**On the pressure required for a chosen mean nearest-neighbour distance in Al2Pt (antifluorite)**

At which pressure does the mean nearest-neighbour distance of Al2Pt (antifluorite) reach 2.5270 Å, within 0.0010 Å? Calculations with PBEsol in the unnamed plane-wave code are used to find out. Calculations are available only at 0, 1.5, 3 and 4.5 GPa.

The first run, at 0 GPa, gives 2.5534 Å. The current result is too high, and pressure usually brings the atoms closer together. This points to 1.5 GPa as the next setting. The run there gives 2.5444 Å. A straight line through the last two runs reaches the target at about 4.4 GPa. The nearest available setting is 4.5 GPa, which gives 2.5277 Å. This is within the tolerance, and the search ends.